**Choosing the biaxial strain in the (0001) plane that gives TaNbCo4 (P-3m1) its target density**

Task: determine the biaxial strain in the (0001) plane for which the density of TaNbCo4 (P-3m1) equals 11.12 g/cm³ to within 0.02 g/cm³, using MACE-MPA-0 calculations in MACE. The available settings are -2, -1, 0, +1 and +2 %. Runs cannot be performed anywhere else.

At 0 % the result is 11.01 g/cm³. The value so far is too low. Since stretching a crystal usually lowers its density, the next setting to try is −2 %, which gives 11.21 g/cm³. A linear estimate from the last two runs puts the target near −1.1 %. We take the closest setting, −1 %, and obtain 11.11 g/cm³. The result agrees with the target of 11.12 g/cm³ within the tolerance, so no further runs are needed.

The following table sets out each run in turn, in the order in which the calculations were made.

```
strain (%),density (g/cm³)
0,11.01
-2,11.21
-1,11.11
```